Find, among 12 crystals of space group R32 that contain oxygen, one with a refractive index of 2.197 within 0.030. Each candidate is calculated in turn with PBEsol in VASP. Below, minimum direct gap for each candidate, taken from earlier calculations.

```json
[
  {"candidate": "KZn2BO3F2", "minimum direct gap (eV)": 3.830},
  {"candidate": "YAl2InO6", "minimum direct gap (eV)": 2.275},
  {"candidate": "RbBe2BO3F2", "minimum direct gap (eV)": 6.083},
  {"candidate": "YScO3", "minimum direct gap (eV)": 4.417},
  {"candidate": "ZnSiO3", "minimum direct gap (eV)": 3.575},
  {"candidate": "LaYGa2O6", "minimum direct gap (eV)": 3.899},
  {"candidate": "KCd2BO3F2", "minimum direct gap (eV)": 2.968},
  {"candidate": "KBe2BO3F2", "minimum direct gap (eV)": 6.175},
  {"candidate": "CsBe2BO3F2", "minimum direct gap (eV)": 6.087},
  {"candidate": "ScInO3", "minimum direct gap (eV)": 3.076},
  {"candidate": "CdTiO3", "minimum direct gap (eV)": 2.062},
  {"candidate": "CdSiO3", "minimum direct gap (eV)": 2.177}
]
```

Earlier results for crystals of space group R32 that contain oxygen show that a larger minimum direct gap mostly goes with a lower refractive index. This guides the choice.

The first candidate is YScO3, with a refractive index of 2.127.

This is too low, so a crystal with a smaller minimum direct gap comes next: LaYGa2O6, with a minimum direct gap of 3.899 eV. It gives 2.202.

This is the crystal sought, found after two runs.